The Debye temperature of 11 crystals of space group P3m1 that contain nitrogen is to be calculated with PET-OMAD-S in UPET, one candidate at a time, until one meets 1041.9 K within 30.0 K. Each candidate's mean atomic mass, already known, appears in the table below.

\begin{tabular}{lr}
\hline
candidate & mean atomic mass (u) \\
\hline
InBPN & 43 \\
Al3GaIn4N8 & 45 \\
Ta2WMoN4 & 87 \\
Ta2Nb2CN & 96 \\
AlIn3N4 & 53 \\
B3P2N & 18 \\
Al3PN2 & 23 \\
Hf5TaCN5 & 96 \\
B8P7N & 20 \\
Nb2WCN2 & 68 \\
ZrNb2CN2 & 53 \\
\hline
\end{tabular}

The choice of candidates was guided by earlier results for crystals of space group P3m1 that contain nitrogen, in which a higher mean atomic mass mostly came with a lower Debye temperature.

The search starts with ZrNb2CN2, for which the Debye temperature is 607.2 K. With the result too low, the search moves to B3P2N, whose mean atomic mass of 18 u is lower, and obtains 1053.8 K. The search thus ends with this crystal as the one that was sought.